Which of 11 films that contain phosphorus reaches an electron affinity of 3.3 eV, within 0.1 eV? To answer this, I computed the electron affinity of one candidate at a time with HSE06 in VASP. The crystal structures were relaxed beforehand with r2SCAN.

The band gap of every candidate is known from earlier calculations and is given in the following table.

| candidate | crystal structure | film | band gap (eV) |
|---|---|---|---|
| Al4InSb4P(100) | I-4 | 19.2 Å | 1.094 |
| Al4Sb2AsP(010) | Cm | 8.3 Å | 1.591 |
| GaP(0001) | R-3m | 6.4 Å | 2.647 |
| ZnIn4P4S(11-20) | R3m | 6.2 Å | 1.342 |
| Al4GaAsP4(11-20) | R3m | 7.8 Å | 2.038 |
| In2AsP(11-20) | R3m | 4.2 Å | 2.354 |
| SrCaPCl(110) | P4/mmm | 9.1 Å | 1.645 |
| TaNbP2(010) | Pc | 14.1 Å | 0.218 |
| Al7As5P2(110) | – | 14 Å, P at the surface | 1.510 |
| In4CdP4Se(11-20) | R3m | 6.3 Å | 1.382 |
| Al3GaIn2As3P3(010) | Cm | 6.1 Å | 1.191 |

Among films that contain phosphorus, a larger band gap has in earlier calculations mostly gone together with a smaller electron affinity, and I relied on this to choose the next candidate. My first calculation was for TaNbP2(010), giving 3.8 eV. Since the result is above the target, the next candidate was Al4InSb4P(100), with a larger band gap of 1.094 eV. This gave 4.2 eV. The result for Al4InSb4P(100) moved away from the target, contrary to the rule of thumb, so the band gap is evidently not all that matters. I continued the search nonetheless. Since the result is above the target, the next candidate was Al4GaAsP4(11-20), with a larger band gap of 2.038 eV. This gave 4.0 eV. The result lies above the target, which calls for a larger band gap. I took GaP(0001), at 2.647 eV, and its calculation gave 2.6 eV. A linear estimate from the last two results places the target near a band gap of 2.342 eV. The nearest remaining candidate is In2AsP(11-20), with 2.354 eV, which gave 3.3 eV. The crystal thus meets the criterion, and the search was complete after five runs.